Which biaxial strain in the (0001) plane brings the mean nearest-neighbour distance of In2AsP (R3m) to 2.586 Å, within 0.002 Å? Calculations with PBE, done in Quantum ESPRESSO, settle this. Calculations can be done at -2.4, -1.2, 0, +1.2 and +2.4 % and at no other setting.

Run 1 is at 0 %. It gives 2.609 Å. The value so far is too high. Since stretching a crystal usually moves its atoms apart, the next setting is -2.4 %. It gives 2.586 Å. This is close enough. The search stops.